For Hf2TiVO8 (Pmm2), we look for the strain along [010] under uniaxial stress that brings the density to 6.279 g/cm³, within 0.004 g/cm³. Each setting is calculated with PET-OMat-S, using UPET. Possible runs are restricted to the settings -1.6, -0.8, 0, +0.8 and +1.6 %.

The first run, at 0 %, gives 6.258 g/cm³.

Current value: too low. Because stretching a crystal usually lowers its density, the search moves toward −1.6 %. Result: 6.296 g/cm³.

A linear estimate through the two latest runs points to about −0.88 %. Taking the nearest setting, −0.8 %, we obtain 6.279 g/cm³.

With this, the target 6.279 g/cm³ is met within the tolerance. The search is complete.